**Target strain normal to the plane for SrSnO3 (I4/mcm): a scan over biaxial strain in the (100) plane**

At which biaxial strain in the (100) plane does SrSnO3 (I4/mcm) have a strain normal to the plane of 2.512 %, to within 0.200 %? We address this with PBEsol calculations in VASP 6.6.1. Calculations could be carried out at -3, -1.5, +1.5 and +3 % and at no other settings.

Run one is at +3 %, with a result of -2.356 %. The value obtained so far is too low. Since a crystal that is stretched in a plane usually gets thinner across it, the search moves to +1.5 %. This run gives -1.200 %. A straight line through the last two runs reaches the target at about -3.3 %. The nearest available setting is -3 %. It gives 2.522 %. The result is within the tolerance. No further runs are needed.